**Finding the shear strain between [100] and [001] that gives TiCu (P4/nmm) a chosen Fermi velocity**

The aim here is a Fermi velocity of 3.94 ×10⁵ m/s for TiCu (P4/nmm), to within 0.01 ×10⁵ m/s, by adjusting the shear strain between [100] and [001]. Each trial is a calculation with PBEsol in the unnamed plane-wave code. Only the following settings can be computed: 0, +1.5, +3 and +4.5 %.

At +3 %, the starting point, the result is 3.88 ×10⁵ m/s. This falls short of the target. One result alone cannot tell us the direction to go, so we try 0 % next and get 3.94 ×10⁵ m/s. With 3.94 ×10⁵ m/s at 0 %, the 3.94 ×10⁵ m/s target is met after two runs.